# Finding the pressure that gives Ba2ZrTaO6 (P4/mmm) a chosen lattice parameter c

We want the pressure that brings the lattice parameter c of Ba2ZrTaO6 (P4/mmm) to 8.2516 Å, to within 0.0060 Å. Calculations with CHGNet 0.3.0 in the chgnet package are used to find it. In this workflow the setting can take the values 0, 2.5, 5 and 7.5 GPa and nothing in between.

The first run, at 0 GPa, gives 8.3835 Å. So far the result is too high, and pressure usually shortens the lattice parameters. The search therefore moves to 2.5 GPa, on the side that corrects this, and obtains 8.3346 Å. Drawing a straight line through the last two results, we expect the target near 6.7 GPa. We run the closest available setting, 7.5 GPa, and get 8.2543 Å. With that, the target is reached within the tolerance and the workflow stops.